This search looks for the pressure at which the mean nearest-neighbour distance of AlNiCu (Imma) equals 2.456 Å within 0.001 Å. Each run is an HSE06 calculation in the unnamed plane-wave code. Calculations can be run at 0, 1.5, 3, 4.5 and 6 GPa, but not at values in between or beyond these.

I start at 0 GPa, which gives 2.464 Å.
The value so far is too high. Since pressure usually brings the atoms closer together, I moved to 1.5 GPa, which gave 2.456 Å.
The search is complete after two runs, as the result falls within the tolerance.